To find an effective electron mass of 0.466 mₑ, within 0.050 mₑ, among 12 crystals of four elements, I ran revTPSS calculations in VASP for one candidate after another. These values refer to structures relaxed beforehand with PBE.

From earlier calculations, the minimum direct gap is already available for all candidates:

```
candidate           minimum direct gap (eV)
Sr3Zr2HfO9 (P-3m1)                     3.73
Al2InBN4 (P3m1)                        1.00
Mg2SiSnN4 (C2)                         2.14
AlGaBP3 (C222_1)                       1.45
La3Si2N3O4 (Immm)                      1.40
Sc2SiGeO7 (Cm)                         4.74
NaBiI2F2 (P4mm)                        1.71
Sn3PO4F3 (R3)                          4.13
YSc3InN5 (R3m)                         1.36
LuYAl2O6 (P-3m1)                       3.90
TaAlSi2O8 (I-4m2)                      4.31
Zr6HfGeO16 (C2)                        4.31
```

Among crystals of four elements, a larger minimum direct gap has generally gone together with a larger effective electron mass in earlier results. The selection here is guided accordingly. For the first candidate, Al2InBN4, the effective electron mass comes out as 0.265 mₑ. Since the result is below the target, I chose a crystal with a larger minimum direct gap, namely AlGaBP3 (1.45 eV), which gave 0.331 mₑ. A linear estimate from the last two results points to a minimum direct gap near 2.37 eV. The closest remaining candidate is Mg2SiSnN4, at 2.14 eV, which gives 0.233 mₑ. The result for Mg2SiSnN4 moved away from the target, against the rule of thumb, so the minimum direct gap is evidently not all that counts. Since the result is below the target, I chose a crystal with a larger minimum direct gap, namely Sr3Zr2HfO9 (3.73 eV), which gave 0.495 mₑ. The result agrees with 0.466 mₑ, which identifies this crystal as the one sought.